Searching crystals of space group P2/m for a target bulk modulus

The aim is to find, among 8 crystals of space group P2/m, a crystal whose bulk modulus is 46.1 GPa within 7.0 GPa. We use SevenNet-l3i5+D3(BJ) in SevenNet and calculate one candidate at a time. The formation energy of each candidate is known from previous calculations and is given in the table.

\begin{tabular}{lr}
\hline
candidate & formation energy (eV/atom) \\
\hline
PtSnS4 & -0.487 \\
AlInCu2O4 & -1.561 \\
AlGaCu2O4 & -1.722 \\
Hf3TiS8 & -1.620 \\
Sc5InN6 & -1.733 \\
Si2GeSnO8 & -2.150 \\
Sc5GaN6 & -1.784 \\
Sc5AlN6 & -1.942 \\
\hline
\end{tabular}

For crystals of space group P2/m, earlier results suggest that as the formation energy rises, the bulk modulus tends to fall. That helps in choosing which candidate to try.

We start with Sc5GaN6, which gives 210.2 GPa. We need a lower value, so we choose AlInCu2O4 with its higher formation energy of -1.561 eV/atom. It gives 158.9 GPa. This is too high, so we go to a crystal with a higher formation energy: PtSnS4, whose formation energy is -0.487 eV/atom. It gives 43.0 GPa. This crystal meets the target of 46.1 GPa, so the search stops after three runs.